Determination of the pressure that yields a prescribed mean nearest-neighbour distance in Sr2VSnS6 (P-3m1)

The pressure at which the mean nearest-neighbour distance of Sr2VSnS6 (P-3m1) reaches 2.5809 Å, within 0.0020 Å, is sought here by calculations with PBEsol in GPAW. The settings considered here are restricted to 0, 1.5, 3, 4.5 and 6 GPa.

Starting at 0 GPa, the calculation gives 2.5872 Å. It is known that pressure usually brings the atoms closer together. With the current value too high, the calculation was therefore repeated at 3 GPa, which yielded 2.5726 Å. A linear estimate from the last two runs places the target near 1.3 GPa. The closest setting available is 1.5 GPa, and it yields 2.5821 Å. With this value, the target of 2.5809 Å is met within the tolerance, so the search was ended after three runs.